**Tuning the volume per atom of NbAlRu2 (Heusler) through the pressure**

The aim is to find the pressure at which NbAlRu2 (Heusler) has a volume per atom of 14.90 Å³, to within 0.01 Å³. Each run uses RPBE in GPAW. Calculations are available only at 0, 1.5, 3 and 4.5 GPa.

The first run, at 3 GPa, gives 14.79 Å³. It is established that pressure lowers the volume per atom. With the value so far too low, the search continues at 0 GPa. The result is 14.99 Å³. The last two runs, joined by a straight line, meet the target near 1.3 GPa. Of the available settings, 1.5 GPa is closest. It gives 14.89 Å³. The target was 14.90 Å³. This result is within the tolerance, so no further run is needed.